### Finding the share of Au replaced by Co that gives Au (fcc) a chosen maximum atomic spin moment

This section looks for the share of Au replaced by Co at which the maximum atomic spin moment of Au (fcc) comes to 1.914 μB (to within 0.010 μB). The calculations use PBE in VASP 6.6.1. The choice of settings is limited to 25, 50, 75 and 100 %, and no further values can be calculated.

The first run, at 50 %, gives 1.819 μB. This is below the target. With only one result, the direction is not yet known, so a second run at 75 % is needed. It yields 1.754 μB. A straight line through the last two runs reaches the target at about 13 %. The nearest available setting is 25 %, which gives 1.919 μB. Since this is close enough to 1.914 μB, the search ends at this point.